Among 13 crystals of space group R3m that contain selenium, we seek one with a maximum zone-centre phonon frequency without LO shift of 166.8 cm⁻¹, allowing a deviation of 5.0 cm⁻¹. Each candidate is calculated separately with PBE+D3(BJ), using the unnamed code. Each candidate's mean atomic mass was already known, and these values are collected below.

| candidate | mean atomic mass (u) |
|---|---|
| BiPTe2Se | 114.8 |
| BiAsTe2Se | 123.6 |
| GaInSeS | 73.9 |
| HgPbTeSe | 153.6 |
| InSbTeSe2 | 104.4 |
| InSe | 96.9 |
| BiSbTe2Se | 133.0 |
| ScSbTeSe2 | 90.5 |
| Ga2TeSe | 86.5 |
| MoTeSe | 100.8 |
| ScSbTe2Se | 100.2 |
| In2TeSe | 109.1 |
| SnTeSe | 108.4 |

In earlier results for crystals of space group R3m that contain selenium, a lower maximum zone-centre phonon frequency without LO shift mostly appears together with a higher mean atomic mass, and the search used this relation to decide which candidates to calculate.

Calculating HgPbTeSe first yields a maximum zone-centre phonon frequency without LO shift of 141.8 cm⁻¹. To bring the value up, the search turns to BiSbTe2Se, which has a lower mean atomic mass of 133.0 u. Its result is 169.3 cm⁻¹. With this the search ended, since this crystal meets the target of 166.8 cm⁻¹, after two runs in total.